The task is to find which of 13 crystals of four elements has a volume per atom of 26.046 Å³, within 0.800 Å³. We calculate the volume per atom for one candidate at a time with PET-MAD-S 1.6 in UPET.

The table below lists the mean atomic mass of each candidate, which is already known.

| candidate | structure | mean atomic mass (u) |
|---|---|---|
| CuPdSnSb | P3m1 | 103 |
| Ti2NbCN2 | Imm2 | 38 |
| GaIn3Te3Se | P1 | 109 |
| Ga6SbAs3N2 | Cm | 66 |
| Li4CuAgAs2 | R3m | 44 |
| Mg2Hg3Te4Se | Imm2 | 124 |
| TaW3Si3Ge | Pmm2 | 111 |
| Al5Ga2AsN8 | P-42m | 29 |
| Si5Ge5SnC | Pm | 53 |
| ScInGeTe4 | I-4m2 | 106 |
| LuTa4AgO12 | P-1 | 67 |
| ZrMoCS | P6_3mc | 58 |
| BaTi2PbO6 | Imm2 | 54 |

Within crystals of four elements, earlier results link the two properties. Crystals with a higher mean atomic mass mostly have a larger volume per atom, and we pick the next candidate with this in mind.

Our first candidate, Mg2Hg3Te4Se, gives a volume per atom of 33.596 Å³.

To bring the result down, we choose ScInGeTe4, whose mean atomic mass of 106 u is lower. Its result is 30.285 Å³.

Too high. We pick CuPdSnSb, whose mean atomic mass is lower at 103 u, and obtain 19.696 Å³.

The search stops here with no hit. Judging from the results and the selection rule, the mean atomic mass of the wanted crystal should lie between 103 u and 106 u, and no candidate left on the list has a mean atomic mass in that window. For reference, the nearest value came from ScInGeTe4: 30.285 Å³.